Finding the pressure at which TiB2 (P6/mmm) reaches a given elastic constant C12

The task is to find the pressure that brings the elastic constant C12 of TiB2 (P6/mmm) to 85 GPa, within 1 GPa. Each run is a calculation with PBEsol in VASP. Runs are possible at 0, 2.5, 5 and 7.5 GPa, and at no other setting.

We begin at 0 GPa. The result is 71 GPa. The value from the first run is too low. That run used the outermost setting, so nothing lies further in that direction. We therefore turn to 2.5 GPa, and obtain 75 GPa. Drawing a straight line through the last two points, we expect the target near 8.8 GPa. The run at 7.5 GPa, the nearest setting, gives 85 GPa. The target of 85 GPa is thus met. The search required three runs.